# Screening crystals that contain bromine by band gap

Which of 12 crystals that contain bromine has a band gap of 1.54 eV, within 0.10 eV? We answer this by calculating the band gap with AM05 in VASP, one candidate after the other. The geometries used here come from an earlier relaxation with PBE.

Each candidate's mean atomic mass is known in advance. The values are:

| candidate | structure | mean atomic mass (u) |
|---|---|---|
| Bi3Sb4Br3 | C2/m | 135 |
| CsGaBrF2 | Imm2 | 64 |
| K2BrCl | P4mm | 48 |
| Cs2SnPbBr6 | P4/mmm | 107 |
| CsInBrF2 | Imm2 | 73 |
| Rb2PtBr3Cl3 | R3m | 79 |
| CsRbPtBr3Cl3 | R3m | 84 |
| CsAlBrF2 | Imm2 | 56 |
| Cs2Ge2I3Br3 | Pmmm | 103 |
| Tl2BrCl | P4mm | 131 |
| Cs2CaSnBr6 | P4/mmm | 90 |
| Rb2BrCl | P4mm | 72 |

In earlier results for crystals that contain bromine, the band gap has mostly been smaller where the mean atomic mass is higher, so the mean atomic mass serves as a guide for picking candidates.

The first candidate is Cs2Ge2I3Br3, and its band gap comes out as 0.51 eV. Too low, so we choose a lower mean atomic mass. The next candidate is Rb2PtBr3Cl3 (79 u), which gives 1.58 eV. This is the crystal the search was looking for.